# Screening films with (11-20) faces that contain nitrogen by surface energy

We look for a surface energy of 2.036 J/m², within 0.070 J/m², among 14 films with (11-20) faces that contain nitrogen. One crystal is calculated at a time. The method is PET-MAD-S 1.6+D3(BJ), and the program is UPET 0.3.1. For reference, the table gives the mean nearest-neighbour distance of all candidates. The numbers are from earlier calculations.

| candidate | crystal structure | film | mean nearest-neighbour distance (Å) |
|---|---|---|---|
| AlBN2(11-20) | P3m1 | 4.3 Å | 1.5722 |
| InN(11-20) | wurtzite | 7.1 Å | 2.0938 |
| Ca2NCl(11-20) | P-3m1 | 3.6 Å | 2.2890 |
| ScInPN(11-20) | R3m | 7.5 Å | 2.1638 |
| GaIn3N4(11-20) | R3m | 5.2 Å | 2.0024 |
| ZnSiN2(11-20) | P3m1 | 7.6 Å | 1.7546 |
| Al2PN(11-20) | P3m1 | 5.2 Å | 1.9545 |
| InAlN2(11-20) | P3m1 | 8.3 Å | 1.9114 |
| ScAl2InN4(11-20) | R-3m | 4.6 Å | 2.0281 |
| CsLaNF(11-20) | R3m | 3.9 Å | 2.3974 |
| NaSnN(11-20) | P6_3mc | 6.6 Å | 2.1372 |
| GaInN2(11-20) | P3m1 | 5.0 Å | 1.9339 |
| CdSiN2(11-20) | R3m | 4.7 Å | 1.8020 |
| GaAl3N4(11-20) | P3m1 | 6.3 Å | 1.8224 |

Among films with (11-20) faces that contain nitrogen, a larger mean nearest-neighbour distance usually goes with a lower surface energy. The search uses this to pick the next candidate. The search starts with GaIn3N4(11-20). The result is 1.698 J/m². The value is too low. The next crystal, InAlN2(11-20), has a smaller mean nearest-neighbour distance of 1.9114 Å. The result is 1.759 J/m². The value falls short of the target. The search moves to a smaller mean nearest-neighbour distance. GaAl3N4(11-20) has 1.8224 Å and gives 2.562 J/m². The search stops with no crystal found. To fit, a crystal would need a mean nearest-neighbour distance of at least 1.8224 Å and at most 1.9114 Å. This follows from the results of three runs and from the rule used to pick candidates. No remaining candidate has such a mean nearest-neighbour distance. The nearest value came from InAlN2(11-20), which has 1.759 J/m².